At what biaxial strain in the (0001) plane does the strain normal to the plane of LaNd (R-3m) come to 0.3 %, within 0.1 %? Calculations with PBE in VASP answer this. Values exist only at -1.5, -0.75, +0.75 and +1.5 %, with no intermediate settings.

Run one, at +0.75 %, gives -0.3 %. The result is too low, and because a crystal that is stretched in a plane usually gets thinner across it, the correction points toward -0.75 %. The run there gives 0.3 %. The result matches the target of 0.3 % within the tolerance, so the search ends after two runs.